### Which of the crystals that contain titanium reaches the wanted volume per atom

This search goes through 14 crystals that contain titanium until one reaches a volume per atom of 10.3 Å³ within 0.3 Å³. Calculations use PBE in GPAW, one candidate at a time.

For all candidates, the mean atomic mass is known in advance:

| candidate | structure | mean atomic mass (u) |
|---|---|---|
| Sr2TiSi2O8 | P4bm | 31.3 |
| TiAlCo | P3m1 | 44.6 |
| BaSrTi2O6 | R3m | 41.7 |
| Zr2TiS6 | P-3m1 | 47.0 |
| TiCu | P4/nmm | 55.7 |
| Ti4O5 | I4/m | 30.2 |
| CaZrTiPbO6 | F-43m | 48.2 |
| ZrHfTi2Se8 | Cmm2 | 83.1 |
| TiNbC | R3m | 50.9 |
| Sr2TiSnO6 | P4/mmm | 43.8 |
| Zr3Hf3Ti2O16 | C2 | 48.4 |
| ZrTi3Si2Ge2 | Pmm2 | 54.5 |
| TiCr2Ge6 | C222 | 65.3 |
| ScTi4TaGa8 | C2/m | 69.7 |

The choice of candidate follows a trend seen in earlier results for crystals that contain titanium: a higher mean atomic mass mostly comes with a larger volume per atom.

We start with TiCu. Its volume per atom comes out as 14.5 Å³.

Above the target, so the search turns to a lower mean atomic mass. BaSrTi2O6, at 41.7 u, yields 12.9 Å³.

The result is above the target. We move to a lower mean atomic mass and try Sr2TiSi2O8 (31.3 u), which gives 14.2 Å³.

Sr2TiSi2O8 goes against the rule of thumb: its result is further from the target, so other factors besides the mean atomic mass matter. Since the value is too high, we choose Ti4O5, whose mean atomic mass is lower at 30.2 u. The result is 10.2 Å³.

This crystal matches the target of 10.3 Å³, and the search ends after four runs.